The question is which pressure gives Zr3HfO8 (Pmmm) a band gap of 3.41 eV, allowing a deviation of 0.01 eV. I answer it with VASP, at the PBE level. Only the settings 0, 3, 6 and 9 GPa are open to calculation.

A first calculation at 0 GPa yields 3.34 eV.

I began at an extreme setting, and the value came out too low. That leaves the settings on a single side, and of these I take 3 GPa next. The result is 3.37 eV.

A straight line through the last two runs reaches the target at about 7.0 GPa. The nearest setting available is 6 GPa, which gives 3.41 eV.

This is within the tolerance, so I stop here.

For reference, here are all the runs described so far, in the order they were made.

```
pressure (GPa),band gap (eV)
0,3.34
3,3.37
6,3.41
```